Adjusting pressure to reach a chosen mean nearest-neighbour distance in ZrPdF6 (R-3)

Goal for ZrPdF6 (R-3): find the pressure that gives a mean nearest-neighbour distance of 2.0230 Å, to within 0.0008 Å. Runs are done in UPET at the PET-MAD-S 1.6 level. Runs can be done only at 0, 1.5, 3, 4.5 and 6 GPa.

Starting at 1.5 GPa, the calculation gives 2.0331 Å. So far the value is too high. Known from physics: pressure usually brings the atoms closer together. Next run uses 3 GPa and gives 2.0291 Å. Continuing past the last setting, 6 GPa is tried and yields 2.0213 Å. The target lies between the results at 3 GPa and 6 GPa, so 4.5 GPa is next. It gives 2.0252 Å. Search ends without a match. 4.5 GPa and 6 GPa are adjacent settings, and 2.0230 Å falls between their results. Neither is within the tolerance. The nearer one is 6 GPa, with 2.0213 Å. Linear interpolation puts the target at about 5.3 GPa.